Among 11 crystals of space group C2/m, we look for one with a band gap of 4.14 eV, within 0.20 eV. Each candidate is calculated in turn, using SCAN in VASP. We take the structures as relaxed with PBEsol, a separate method from the one behind the tabulated values.

The candidates and their known mean atomic masses are as follows.

```
candidate,mean atomic mass (u)
Sc5InN6,35
ScGaO3,33
ScInO3,42
TaW7,183
Ge2SeS,64
YSc2InN4,44
Li2TaNbO6,38
ScAlO3,24
ZrMo5N6,55
MnPd,81
SrZrFe4Ge4,69
```

We choose with a rule drawn from earlier results for crystals of space group C2/m: a higher mean atomic mass mostly means a smaller band gap.

For the first candidate, ScAlO3, the calculation gives 4.83 eV.

That is too high, so next we take a crystal with a higher mean atomic mass: Li2TaNbO6, whose mean atomic mass is 38 u. It gives 4.11 eV.

So this crystal is the answer, matching 4.14 eV closely enough.